Searching crystals that contain titanium for a target transverse speed of sound

The transverse speed of sound of 11 crystals that contain titanium is calculated one by one with HSE06 in the unnamed code until one comes within 0.1 km/s of 3.7 km/s.

The candidates are listed below together with their known mean atomic masses.

```json
[
  {"candidate": "Ti7NbC4", "structure": "R3m", "mean atomic mass (u)": 39.7},
  {"candidate": "HfTiAl4", "structure": "F-43m", "mean atomic mass (u)": 55.7},
  {"candidate": "HfTi2N", "structure": "Cmmm", "mean atomic mass (u)": 72.1},
  {"candidate": "Ti3MoN4", "structure": "P-6m2", "mean atomic mass (u)": 36.9},
  {"candidate": "TiAl5Rh", "structure": "P4/mmm", "mean atomic mass (u)": 40.8},
  {"candidate": "TiO2", "structure": "Fd-3m", "mean atomic mass (u)": 26.6},
  {"candidate": "Ti2TaSi2", "structure": "P4/mbm", "mean atomic mass (u)": 66.6},
  {"candidate": "ZrTiAg", "structure": "P4/nmm", "mean atomic mass (u)": 82.3},
  {"candidate": "TiAl", "structure": "P4/mmm", "mean atomic mass (u)": 37.4},
  {"candidate": "TiAl10W", "structure": "P312", "mean atomic mass (u)": 41.8},
  {"candidate": "Ti3Ag5", "structure": "Amm2", "mean atomic mass (u)": 85.4}
]
```

Since earlier results for crystals that contain titanium show that those with a higher mean atomic mass mostly have a lower transverse speed of sound, the mean atomic mass of each candidate offered a guide to where its transverse speed of sound would lie.

The first candidate is Ti3Ag5, and its transverse speed of sound comes out as 2.0 km/s. This is too low, so a crystal with a lower mean atomic mass is next: HfTiAl4, whose mean atomic mass is 55.7 u. It gives 4.3 km/s. The last two results, joined by a straight line, point to a mean atomic mass of about 63.4 u. Running Ti2TaSi2 (66.6 u), the nearest remaining, gives 4.0 km/s. According to a straight line through the last two results, a mean atomic mass of about 77.5 u should meet the target. The closest of the remaining crystals is ZrTiAg, with 82.3 u, which gives 2.6 km/s. A straight line through the last two results puts the target at a mean atomic mass of about 70.0 u. Of the candidates left, HfTi2N comes nearest (72.1 u), and it gives 3.7 km/s. This crystal is the one that was looked for, and the search ends after five runs.